The aim was to find the strain along [001] under uniaxial stress at which the volume per atom of Sr2ZrTiO6 (Fm-3m) reached 13.093 Å³ within 0.008 Å³. This was determined from rigid-ion Morse calculations in LAMMPS 22 Jul 2025. The grid of settings comprised -3, -2, -1 and 0 % only.

The first run, at 0 %, gave 13.145 Å³. The run so far had given a value that was too high. The next setting, -1 %, was taken on the side indicated because stretching a crystal usually gives it more volume. It yielded 13.089 Å³. This lay close enough to the target of 13.093 Å³, and the search stopped after two runs. Interpolation between the runs placed exactly 13.093 Å³ at about -0.93 %.